To determine the biaxial strain in the (001) plane at which SiGeSn2O8 (P2/m) attains a density of 6.265 g/cm³, within 0.010 g/cm³, a series of rigid-ion Morse calculations was carried out in LAMMPS. Calculations are available only at -3, -2, -1 and 0 %, so the search is confined to these settings.

The search begins at -1 %, where the value is 6.295 g/cm³. Because stretching a crystal usually lowers its density, a result that is too high points to the side of the range where 0 % lies, and the run at that setting gave 6.227 g/cm³. No available setting meets the target of 6.265 g/cm³ within the tolerance. It falls between the results of the adjacent settings -1 % and 0 %, of which -1 % comes closest with 6.295 g/cm³. Linear interpolation between them places the target at roughly -0.6 %.